A search over crystals of space group P-4m2 that contain arsenic for a set band gap

We have 10 crystals of space group P-4m2 that contain arsenic. We look for one with a band gap of 0.42 eV, within 0.03 eV. Each candidate is calculated separately with PBE, using VASP.

Start with what is known. Earlier calculations give the following volumes per atom for the candidates.

| candidate | volume per atom (Å³) |
|---|---|
| Al5GaAs6 | 23.7 |
| GaBAs2 | 18.5 |
| AlGa5As6 | 23.7 |
| GaInAs2 | 26.6 |
| Al3BAs2 | 23.8 |
| As2Se | 23.1 |
| B2BiAs | 17.2 |
| GaAlAs2 | 23.6 |
| Ga5InAs6 | 24.9 |
| Ga4SbAs3 | 25.3 |

To choose, we look at earlier results for crystals of space group P-4m2 that contain arsenic. There, a smaller band gap mostly goes with a larger volume per atom.

First we calculate Al3BAs2. This gives 0.00 eV. This is too low. So we pick a crystal with a smaller volume per atom: As2Se, with 23.1 Å³. It gives 0.00 eV. The value falls short of the target. Next is GaBAs2, with a smaller volume per atom, namely 18.5 Å³. The calculation gives 0.43 eV. So this is the crystal we wanted. The search took three runs.